The aim was to find the pressure at which the band gap of Y2SeO2 (I4/mmm) reached 2.306 eV, within 0.010 eV. This was answered with PBE calculations in CP2K. Before these calculations, the structures had been relaxed with PBEsol. Runs were possible only at the following settings: 0, 1.5, 3 and 6 GPa.

At 6 GPa, the first run gave 2.333 eV. With the first run already at the end of the available settings and its result too high, only one side was left to search. The run at 1.5 GPa followed and gave 2.225 eV. The results at 1.5 GPa and 6 GPa bracketed the target. A run at 3 GPa, between them, gave 2.261 eV. Between the neighbouring settings 3 GPa and 6 GPa the result passed through 2.306 eV, but no available setting came within the tolerance. The closest result, 2.333 eV, came from 6 GPa. A linear estimate put the crossing at about 4.9 GPa.